### Which strain along [001] under uniaxial stress gives ZrC (rock salt) the maximum zone-centre phonon frequency without LO shift I want

Goal: a maximum zone-centre phonon frequency without LO shift of 431.97 cm⁻¹ for ZrC (rock salt), within 0.80 cm⁻¹, by adjusting the strain along [001] under uniaxial stress. Calculations: PBE, Quantum ESPRESSO. The only settings available for runs are 0, +1.5, +3 and +4.5 %.

First run: 0 %, result 418.73 cm⁻¹. The next run uses +1.5 % and gives 426.39 cm⁻¹. I chose it because the first run, made at the extreme setting, gave a result that was too low, so only settings on one side were left. The linear estimate from the last two points is about +2.6 %. I ran the closest available setting, +3 %, and got 431.49 cm⁻¹. That is within the tolerance, so the search ends here.

I have put every run from the steps above into the following table, in the order they were made.

```
strain (%)  max. phonon at Γ, no LO shift (cm⁻¹)
0                                         418.73
1.5                                       426.39
3                                         431.49
```